### The strain along [1-100] under uniaxial stress at which Zr3Hf2N5 (R-3m) reaches the wanted volume per atom

You wanted to know what strain along [1-100] under uniaxial stress brings the volume per atom of Zr3Hf2N5 (R-3m) to 11.744 Å³, give or take 0.010 Å³. I ran PBEsol calculations in VASP 6.6.1 to find out. I should mention that I'm limited to -2.4, -1.2, 0, +1.2 and +2.4 %, and runs at any other setting aren't possible.

To begin with I did a run at 0 % and got 11.619 Å³. So far the value had come out too low. As stretching a crystal usually gives it more volume, the sensible next step was +1.2 %, and that run gave 11.679 Å³. Drawing a straight line through the last two results gives about +2.5 % for the target. The closest setting I could use was +2.4 %, and there the result was 11.740 Å³. That falls within the tolerance, so no further runs were needed.